# Selection of a crystal with a given Fermi velocity from crystals with the Heusler structure that contain germanium

Objective: identify which of 10 crystals with the Heusler structure that contain germanium has a Fermi velocity of 2.45 ×10⁵ m/s, within 0.10 ×10⁵ m/s. The Fermi velocity is calculated for one candidate at a time with PBEsol in GPAW.

Values of volume per atom for all candidates are available from earlier calculations and are given in the table.

```json
[
  {"candidate": "Ni2HgGe", "volume per atom (Å³)": 13.79},
  {"candidate": "InCo2Ge", "volume per atom (Å³)": 13.32},
  {"candidate": "Ni2AuGe", "volume per atom (Å³)": 13.06},
  {"candidate": "MnNi2Ge", "volume per atom (Å³)": 11.72},
  {"candidate": "Ni2RuGe", "volume per atom (Å³)": 12.03},
  {"candidate": "Co2PdGe", "volume per atom (Å³)": 12.29},
  {"candidate": "Co2NiGe", "volume per atom (Å³)": 11.01},
  {"candidate": "LiPt2Ge", "volume per atom (Å³)": 13.67},
  {"candidate": "InNi2Ge", "volume per atom (Å³)": 13.72},
  {"candidate": "Ni2AgGe", "volume per atom (Å³)": 12.73}
]
```

Earlier results for crystals with the Heusler structure that contain germanium show that those with a larger volume per atom mostly have a higher Fermi velocity. This guides the choice of candidates. Run 1, Ni2HgGe: 5.28 ×10⁵ m/s. Above target. Selecting a smaller volume per atom: Co2PdGe, volume per atom 12.29 Å³, result 2.68 ×10⁵ m/s. From a linear estimate, the target corresponds to a volume per atom near 12.16 Å³. Ni2RuGe, with 12.03 Å³, is the nearest remaining choice and gives 1.74 ×10⁵ m/s. Outcome: no match. Expected range of volume per atom, derived from the results so far and the search rule: 12.03 Å³ to 12.29 Å³. Untried candidates within this range: none. Closest computed value: 2.68 ×10⁵ m/s, for Co2PdGe. Runs performed: three runs.